The question for Sc5PtSb3 (P6_3/mcm) is at which biaxial strain in the (0001) plane its volume per atom reaches 22.25 Å³, within 0.05 Å³. I am answering it with PBE calculations in VASP. Runs are possible only at -1.5, 0, +1.5 and +3 %, so the answer has to come from these settings.

I started at 0 %, which gives 21.80 Å³. The value so far was too low. Since stretching a crystal usually gives it more volume, I moved to +3 %, on the side this points to, and obtained 22.72 Å³. The linear estimate from the last two runs is about +1.5 %. At +1.5 %, the nearest setting I can use, the result is 22.25 Å³. That is close enough to the target of 22.25 Å³, and the search ends here.